**Search over biaxial strain in the (001) plane for a target volume per atom of ZrO2 (P4_2/nmc)**

The aim is a volume per atom of 11.391 Å³ for ZrO2 (P4_2/nmc), within 0.020 Å³, and the biaxial strain in the (001) plane needed for it is determined by calculation (LAK, VASP 6.6.1). The runs are limited to -2.4, -1.6, -0.8 and 0 %, and no other settings can be calculated.

A first run was made at -2.4 %, giving 11.271 Å³. Because stretching a crystal usually gives it more volume, a value that is too low indicates on which side the next setting should lie. The run is therefore made with -0.8 %. It gives 11.538 Å³. A straight line through the last two runs reaches the target at about -1.68 %. The nearest available setting, -1.6 %, was run next and gave 11.402 Å³. The value is accepted, since it falls within the tolerance of the target. The search ends after three runs.